The strain along [100] under uniaxial stress is sought at which the volume per atom of SiGe3 (C2/m) comes to 22.40 Å³ (tolerance 0.01 Å³). Method: PBEsol in GPAW. Only the settings 0, +0.5, +1 and +1.5 % are available for runs.

Start at 0 %, which gives 22.18 Å³. Stretching a crystal usually gives it more volume. With the value too low, the search moves to +0.5 %, which gives 22.25 Å³. Drawing a straight line through the last two results gives roughly +1.57 %. The closest setting, +1.5 %, yields 22.40 Å³. This matches 22.40 Å³ within the tolerance. The search ends after three runs.